## How the thickness of a film with (10-10) faces sets the surface energy of Ti2GaC (P6_3/mmc)

To find the thickness of a film with (10-10) faces for which the surface energy of Ti2GaC (P6_3/mmc) equals 2.563 J/m² within 0.010 J/m², we run a series of r2SCAN calculations in the unnamed plane-wave code. The calculations are limited to a fixed set of settings, namely 5.3, 7.9, 10.5 and 13.2 Å.

A first calculation at 7.9 Å yields 2.670 J/m².

This is too high, and a single run does not show which way to go, so a second run follows at 13.2 Å. It gives 2.751 J/m².

The result went in the wrong direction. A run at 5.3 Å, on the other side, gives 2.559 J/m².

This meets the tolerance, and the search ends here, having taken three runs in total.